In this example we search among 12 crystals that contain mercury. The goal is a density of states near the Fermi level of 0.293 states/eV per atom, within 0.020 states/eV per atom. We run PBE+D3 calculations in CP2K, one candidate after another. For each candidate, the mean nearest-neighbour distance has been calculated before. These values are collected below.

```
candidate           mean nearest-neighbour distance (Å)
Hg3P2 (Pn-3m)                                      2.72
Hg3As2 (Pn-3m)                                     2.82
CdHgPF (P-6m2)                                     2.49
SrHg (CsCl type)                                   3.44
CdHgAsF (P-6m2)                                    2.58
CaHg (CsCl type)                                   3.24
Sr2InTlHg4 (R-3m)                                  3.27
CdHgBiF (P-6m2)                                    2.79
Hg3AsP (P-6m2)                                     2.62
Ba2CuHgO4 (P4/mmm)                                 2.18
CdHgSbF (P-6m2)                                    2.72
Zn2HgSe3 (Immm)                                    2.65
```

For crystals that contain mercury, a larger mean nearest-neighbour distance mostly goes with a higher density of states near the Fermi level. Earlier results show this. It helps us pick the next candidate. Our first choice is CdHgAsF. For it we obtain 0.158 states/eV per atom. This falls short of the target. Next we look for a larger mean nearest-neighbour distance. We take Hg3As2, whose mean nearest-neighbour distance is 2.82 Å. It yields 0.492 states/eV per atom. A linear estimate from the last two results places the target near a mean nearest-neighbour distance of 2.68 Å. The closest remaining candidate is Zn2HgSe3, at 2.65 Å, giving 0.387 states/eV per atom. The value lies above the target. The next candidate should have a smaller mean nearest-neighbour distance. Hg3AsP has 2.62 Å, and it gives 0.303 states/eV per atom. Here we have found the crystal we were looking for. No more candidates need checking.